Runs at different values of the biaxial strain in the (001) plane were performed with LDA in FLEUR in order to bring the Fermi velocity of ScH2 (fluorite) to 5.43 ×10⁵ m/s, within 0.01 ×10⁵ m/s. Prior to these calculations, all structures had been relaxed with r2SCAN. The settings accessible to the calculations are restricted to 0, +1, +2 and +3 %.

A first run at +2 % gives 5.30 ×10⁵ m/s. A second run is required because the first value lies below the target and a single point does not indicate the direction. At +1 %, 5.37 ×10⁵ m/s is obtained. The last two runs define a straight line that meets the target near +0.1 %. The closest setting that can be used is 0 %, which gives 5.43 ×10⁵ m/s. Since the deviation from 5.43 ×10⁵ m/s is within the tolerance, this setting was accepted and the search was terminated after three runs.

The calculations discussed in this section are collected below, listed in the order in which they were made.

| strain (%) | mean Fermi velocity (×10⁵ m/s) |
|---|---|
| 2 | 5.30 |
| 1 | 5.37 |
| 0 | 5.43 |